# A target ionisation energy among films with (010) faces

Calculations with PBE in VASP are run on one candidate at a time to find which of 10 films with (010) faces has an ionisation energy of 5.09 eV, within 0.10 eV. The table below shows the band gap of every candidate, as known from earlier calculations.

```
candidate	crystal structure	film	band gap (eV)
GaCuTeSe(010)	Cc	12.5 Å	0.777
YTaO4(010)	C2/c	11.1 Å	3.718
Ga3InAs4(010)	Cm	8.3 Å	1.208
SiCO4(010)	–	8 Å, O at the surface	5.574
GaInAs2(010)	Cm	4.2 Å	1.482
AlIn2Cu3O6(010)	C2/m	4.8 Å	0.298
ZrTiO4(010)	Pc	5.0 Å	3.210
MgMnS2(010)	Cm	5.5 Å	0.306
MgZnO2(010)	C2/m	6.1 Å	0.995
AlGa3AsP3(010)	Cm	3.9 Å	1.909
```

Among films with (010) faces, earlier results indicate that a larger band gap mostly goes with a higher ionisation energy, so the search was steered by the band gap of each candidate. For YTaO4(010), the first crystal tried, the result is 7.07 eV. That result is too high, so the next candidate is a crystal with a smaller band gap: GaInAs2(010), whose band gap is 1.482 eV. It gives 5.15 eV. With this the search ended, since this crystal meets the target of 5.09 eV, after two runs in total.